Calculations with r2SCAN in the unnamed code are used to find out which strain along [001] under uniaxial stress brings the minimum direct gap of LaYAl2O6 (I-42m) to 4.496 eV, to within 0.020 eV. Only a fixed set of settings is available for the runs, namely -4.5, -3, -1.5 and 0 %.

The search starts at -1.5 %, where the result is 4.287 eV. The value is below the target. Since a single run does not show the direction, a second run at -4.5 % is needed, and it gives 4.487 eV. This result is close enough to the target of 4.496 eV, and the search stops after two runs.